## Tuning the volume per atom of Ba2TaBiO6 (Fm-3m) by biaxial strain in the (001) plane

At what biaxial strain in the (001) plane is the volume per atom of Ba2TaBiO6 (Fm-3m) equal to 15.92 Å³, within 0.03 Å³? PET-OMAD-S calculations in UPET 0.3.1 give the answer. Calculations can be done at -0.8, 0, +0.8 and +1.6 % and at no other setting.

The first run, at 0 %, gives 15.76 Å³. +0.8 % comes next, because stretching a crystal usually gives it more volume and the value so far is too low. It gives 15.94 Å³. This is within the tolerance of the target, so the search ends. An interpolation between the runs gives about +0.711 % for exactly 15.92 Å³.